Finding the biaxial strain in the (010) plane at which Si7Ge (C2/m) reaches a target volume per atom

Calculations with MACE-MPA-0 in MACE were used to determine the biaxial strain in the (010) plane at which Si7Ge (C2/m) attains a volume per atom of 20.981 Å³, within 0.040 Å³. Within this study, runs can be made at -1.5, -0.75, 0, +0.75 and +1.5 % and at no other setting.

At 0 %, the initial calculation yields 20.762 Å³. At this stage the result was too low. It is known that stretching a crystal usually gives it more volume, so +1.5 % was chosen next, giving 21.218 Å³. From a straight line through the two most recent points, the target lies at roughly +0.72 %. At +0.75 %, the closest setting available, we obtain 20.990 Å³. This lies within the tolerance, and the search for 20.981 Å³ ended after three runs.